Setting the lattice parameter c of MgCu2GeTe4 (I-42m) by adjusting the share of Te replaced by As

We want the share of Te replaced by As at which MgCu2GeTe4 (I-42m) has a lattice parameter c of 11.78 Å, give or take 0.01 Å, and find it with HSE06 in VASP. We can run calculations at 0, 5, 12.5 and 25 % and at no other settings.

At 5 %, the first value obtained is 11.90 Å. That is too high, and a single run does not show which way to go, so a second run is made at 25 %. It gives 11.76 Å. With the target bracketed by the runs at 5 % and 25 %, a run at 12.5 % in between follows. It gives 11.81 Å. None of the available settings is within the tolerance. The target, 11.78 Å, falls between the results for 12.5 % and 25 %, and these two are neighbours. Of the two, 25 % is closer, with 11.76 Å. Drawing a straight line between the two results gives about 20.0 % for the target.